Screening of crystals that contain germanium for a specified effective electron mass

We sought to identify which of 9 crystals that contain germanium has an effective electron mass of 0.16 mₑ, to within 0.01 mₑ, by calculating the effective electron mass of one candidate at a time with WC in GPAW 26.7.0. The geometries were taken from earlier relaxations performed with r2SCAN. The table below gives the band gap of every candidate as known from previous calculations.

| candidate | band gap (eV) |
|---|---|
| SiGe2SnO8 (P-1) | 1.635 |
| Cu2GePbS4 (I-4) | 0.552 |
| Si2GeSnO8 (Immm) | 2.544 |
| SiGeO4 (P2_1/c) | 2.875 |
| GeSnO4 (P2_1/c) | 0.858 |
| SiGeN2O (Cc) | 3.920 |
| SiGe5N8 (I-4) | 2.289 |
| SiGe3N4O2 (P1) | 3.352 |
| Ge3PbO8 (C2/m) | 0.390 |

The selection relied on a trend seen in earlier results for crystals that contain germanium, in which a larger band gap usually accompanies a larger effective electron mass.

We began with SiGe5N8, for which the effective electron mass was calculated to be 0.26 mₑ. With the result above the target, the search moved to GeSnO4, whose band gap is smaller at 0.858 eV, and obtained 0.18 mₑ. A straight line through the last two results places the target at a band gap of about 0.500 eV. Of the remaining candidates, Cu2GePbS4 (0.552 eV) comes closest, and it gave 0.45 mₑ. Cu2GePbS4 did not follow the expected trend and moved the result away from the target. Since the band gap evidently does not account for everything, further candidates were calculated. To lower the value, a candidate with a smaller band gap was selected. Ge3PbO8, with 0.390 eV, gave 0.16 mₑ. As the value lies within the tolerance, this is the crystal sought, found after four runs.